You vary the biaxial strain in the (001) plane for BaPtSi3 (I4mm) until its maximum zone-centre phonon frequency without LO shift comes to 353.1 cm⁻¹ within 0.6 cm⁻¹. The calculations run in VASP with r2SCAN. For this task, you pick your runs from -4.5, -3, -1.5 and 0 % and from nothing else.

A first calculation at 0 % gives 349.5 cm⁻¹.

Since the first run sits at an end of the available range and falls short of the target, the search continues on the one side that is left. The next run uses -1.5 % and gives 350.8 cm⁻¹.

The last two runs, joined by a straight line, suggest about -4.2 %. The closest available choice is -4.5 %, and it yields 362.3 cm⁻¹.

The target lies between the results at -4.5 % and -1.5 %, so the next run uses -3 %, between the two. It gives 353.4 cm⁻¹.

The value is within the tolerance, and the search ends after four runs.